Finding the biaxial strain in the (001) plane at which AgGaS2 (I-42d) reaches a set electronic permittivity

I want the biaxial strain in the (001) plane at which AgGaS2 (I-42d) has an electronic permittivity of 6.285, to within 0.010. The runs are r2SCAN calculations in the unnamed plane-wave code. My calculations are restricted to -4.5, -3, -1.5 and 0 %, so the answer has to come from those runs.

The first setting I try is 0 %. Result: 6.242.
My first run was at one end of the range of settings, and its value came out too low. That leaves only settings on one side, so I ran −3 % next. It gives 6.355.
Taking the last two points as a straight line puts the target at roughly −1.1 %, so I go to −1.5 %, the nearest setting. It gives 6.288.
That is within the tolerance, so I stop here after three runs.